Finding the strain along [001] under uniaxial stress that gives CsRbSc2Se4 (C2/m) a chosen mean nearest-neighbour distance

In this example we want to find the strain along [001] under uniaxial stress at which the mean nearest-neighbour distance of CsRbSc2Se4 (C2/m) comes to 2.9340 Å, within 0.0006 Å. We answer this with calculations using PBE in VASP. Only -1.5, -1, -0.5 and 0 % are available as settings for the runs, and any answer must be chosen from among them.

To get started, we calculate at 0 % and obtain 2.9380 Å. Since the result so far is too high and since stretching a crystal usually moves its atoms apart, the sensible next step is −0.5 %. Running it gives 2.9359 Å.

Using a straight line through the last two points, we estimate that the target lies at about −0.95 %. The run at −1 %, the nearest available setting, yields 2.9329 Å. The search stops at this point because the target 2.9340 Å falls between the results of the neighbouring settings −1 % and −0.5 %, and both lie outside the tolerance. The closer one is −1 %, giving 2.9329 Å. Interpolating along a straight line between the two results places the target at about −0.82 %.

The following table sums up each run discussed so far, starting with the earliest.

```
strain (%)  mean nearest-neighbour distance (Å)
0                                        2.9380
−0.5                                     2.9359
−1                                       2.9329
```